I ask which of 14 crystals that contain magnesium has a bulk modulus of 186 GPa, within 6 GPa, and calculate the bulk modulus one candidate at a time with PBEsol in VASP 6.6.1. I start from the formation energy values of the candidates, known from earlier calculations and collected in the following table.

```
candidate              formation energy (eV/atom)
BaMgGe (half-Heusler)                      −0.356
MgHg2Te2S (Imm2)                           −0.435
LiMg2Ag3 (P-3m1)                           −0.231
Mg3BeSe4 (P-43m)                           −1.069
Mg2SiO4 (spinel)                           −2.880
Mg2ZnCdTe4 (P-4m2)                         −0.591
Mg2Cd2SeS3 (Amm2)                          −0.978
MgAlGaO4 (Imma)                            −2.665
MgAl4PbO8 (F-43m)                          −2.645
Y3MgN (Pm-3m)                              −0.802
Mg2ZnCdTe2O2 (Pm)                          −1.172
Mg4HfSiO8 (F-43m)                          −2.965
Mg2Pt (antifluorite)                       −0.562
Mg4TeS3 (Pm-3m)                            −1.204
```

Earlier results for crystals that contain magnesium show that those with a higher formation energy mostly have a lower bulk modulus. I use this trend to guide the choice of the next candidate.

The first candidate is LiMg2Ag3, for which I obtain 65 GPa.

Since the value is too low, the next candidate should have a lower formation energy. I take MgAl4PbO8 (−2.645 eV/atom), which yields 171 GPa.

The value lies below the target, so I select Mg2SiO4, with a lower formation energy of −2.880 eV/atom. I find 185 GPa.

This crystal matches the target of 186 GPa within the tolerance, so it is the one I was looking for. The search took three runs.